The search asks which of 11 crystals of space group R-3c has a maximum zone-centre phonon frequency without LO shift of 242.2 cm⁻¹, within 40.0 cm⁻¹. The maximum zone-centre phonon frequency without LO shift is calculated with PET-OMat-S in UPET 0.3.1, one candidate at a time.

Before any calculation of the target property, the mean atomic mass of every candidate was already available, as listed below.

```
candidate  mean atomic mass (u)
VBO3                      21.95
Al2S3                     30.03
NbAl5                     37.97
CrBO3                     22.16
LaWAs3                   109.50
Al2O3                     20.39
CrAl5                     31.15
AlBO3                     17.16
Al5Ru                     39.33
Al5Cu                     33.08
Ru2O3                     50.03
```

Earlier results for crystals of space group R-3c show that those with a higher mean atomic mass mostly have a lower maximum zone-centre phonon frequency without LO shift, and this guided the choice of candidates. The search starts with Al5Ru, whose maximum zone-centre phonon frequency without LO shift comes out at 391.1 cm⁻¹. Since the value lies above the target, the search moves to a higher mean atomic mass and takes Ru2O3 (50.03 u), which yields 545.2 cm⁻¹. Contrary to the rule of thumb, Ru2O3 took the value further from the target. The mean atomic mass evidently does not decide the outcome by itself, and the search goes on. Being above the target, this calls for a higher mean atomic mass. The next candidate is therefore LaWAs3, whose mean atomic mass of 109.50 u leads to 263.8 cm⁻¹. With this the search ended, since this crystal meets the target of 242.2 cm⁻¹, after three runs in total.